### Which biaxial strain in the (0001) plane gives BaLiAs (P-6m2) the wanted density

For BaLiAs (P-6m2), we vary the biaxial strain in the (0001) plane and calculate the density with r2SCAN in VASP 6.6.1 until it meets 4.336 g/cm³, within 0.020 g/cm³. Our setup supports runs at -2.4, -1.2, 0, +1.2 and +2.4 % only.

We start at -2.4 % and obtain 4.612 g/cm³. The value so far is too high. Since stretching a crystal usually lowers its density, the search moves to 0 %, which gives 4.430 g/cm³. A straight line through the last two runs reaches the target at about +1.2 %. The nearest available setting is +1.2 %, which gives 4.343 g/cm³. The target of 4.336 g/cm³ is met within the tolerance, so no further run is needed.